Among 11 crystals that contain magnesium, the aim is to find a crystal with a linear thermal expansion coefficient at 300 K of 9.34 ×10⁻⁶/K, within 0.60 ×10⁻⁶/K. The calculations use PBEsol in VASP and treat one candidate at a time. The table below collects the formation energy of the candidates, as found in earlier calculations.

\begin{tabular}{lrr}
\hline
candidate & structure & formation energy (eV/atom) \\
\hline
MgPbSe2 & R-3m & -0.87 \\
MgCdSe2 & R3m & -0.88 \\
Mg2TeSe & Cm & -1.00 \\
MgZn2Se2S & I-4m2 & -0.87 \\
MgNi3B & Pm-3m & -0.27 \\
MgTl & CsCl type & -0.09 \\
MgGeP2 & I-42d & -0.29 \\
Mg3TiB8 & P6/mmm & -0.33 \\
Mg8SiSn3 & Pm-3m & -0.19 \\
Mg8Si3Pb & Pm-3m & -0.12 \\
Mg4H5F3 & Imm2 & -1.45 \\
\hline
\end{tabular}

Since earlier results for crystals that contain magnesium show a higher formation energy mostly going with a larger linear thermal expansion coefficient at 300 K, the formation energy is used to guide the choice.

For the first candidate, MgGeP2, the calculated linear thermal expansion coefficient at 300 K is 2.98 ×10⁻⁶/K.

This is below the target, and MgTl is chosen next for its higher formation energy of -0.09 eV/atom. It yields 28.61 ×10⁻⁶/K.

According to a straight line through the last two results, a formation energy of about -0.24 eV/atom should meet the target. The closest of the remaining crystals is MgNi3B, with -0.27 eV/atom, which gives 9.52 ×10⁻⁶/K.

With this, the search has found the crystal it was looking for after three runs.